**The share of Si replaced by Sn that gives Si (diamond) a chosen shear modulus**

Here, PBE calculations in VASP 6.6.1 locate the share of Si replaced by Sn that gives Si (diamond) a shear modulus of 26 GPa to within 2 GPa. Runs are possible at 0, 37.5, 50, 75 and 100 % only.

The initial setting is 50 %, and the result is 37 GPa. This is above the target. One run does not show which way to move, so a second run follows at 0 %. It gives 63 GPa. A linear estimate from the last two runs puts the target near 71 %. The run at 75 %, the closest setting available, gives 26 GPa. This lies within the tolerance, so the search stops here.